At which strain along [001] under uniaxial stress the minimum direct gap of LiF (rock salt) comes to 11.318 eV, within 0.006 eV, is settled here by calculations with HSE06@PBE in GPAW 26.7.0. Prior to the calculations reported here, each structure was relaxed with PBEsol. Only the settings 0, +0.5, +1 and +1.5 % were available for the runs.

First, 0 % is tried, giving 11.427 eV. A value that is too high at an end of the range leaves just one direction to go. So the search moves to +0.5 %. This run gives 11.390 eV. According to a linear estimate from the last two runs, the target lies near +1.47 %. The closest available setting, +1.5 %, gives 11.315 eV. With this value inside the tolerance, the search is complete after three runs.